## Matching a target formation energy within crystals that contain niobium

One at a time, candidates from 9 crystals that contain niobium are calculated with LAK in VASP 6.6.1, until one shows a formation energy of -2.554 eV/atom within 0.100 eV/atom.

The table below gives the mean atomic mass of every candidate, which is known in advance.

| candidate | structure | mean atomic mass (u) |
|---|---|---|
| Zr2NbCN2 | Imm2 | 53 |
| NbGaO4 | I-4m2 | 38 |
| Ti2Ta2NbC5 | Imm2 | 61 |
| Ti2Nb3N5 | I4/mmm | 44 |
| ScNbPb2O6 | Amm2 | 65 |
| NbPO5 | P4/nmm | 29 |
| NbMo | CsCl type | 94 |
| ZrNbCN | R3m | 53 |
| NbAlFe2 | Heusler | 58 |

Earlier results for crystals that contain niobium show that those with a higher mean atomic mass mostly have a higher formation energy. This guides the choice of the next candidate.

The calculation for NbAlFe2, the first candidate, gives -0.036 eV/atom. Since the value is too high, the search turns to a lower mean atomic mass, choosing NbPO5 (29 u). It gives -2.821 eV/atom. Joining the last two results with a straight line points to a mean atomic mass of roughly 32 u. Of those left, NbGaO4, at 38 u, is nearest. It gives -2.518 eV/atom. With this result the target is met, and the search among the crystals is complete.